For Al4C3 (R-3m), the volume per atom should reach 11.669 Å³, give or take 0.010 Å³. The setting varied is the strain along [1-100] under uniaxial stress, and each run uses MACE-MPA-0 in MACE. Runs are available only at the following settings: -1.2, 0, +1.2 and +2.4 %.

The first run, at 0 %, gives 11.641 Å³. So far the result is too low. It is known that stretching a crystal usually gives it more volume, which points the search toward +2.4 %. That run gives 11.750 Å³. The target lies between the results at 0 % and +2.4 %, so the next run is at +1.2 %, between the two. It gives 11.694 Å³. The search ends without a match. Settings 0 % and +1.2 % are neighbours, and the target of 11.669 Å³ falls between their results, yet both miss the tolerance. The nearer one is +1.2 %, which gives 11.694 Å³. Drawing a straight line between the two results puts 11.669 Å³ at roughly +0.6 %.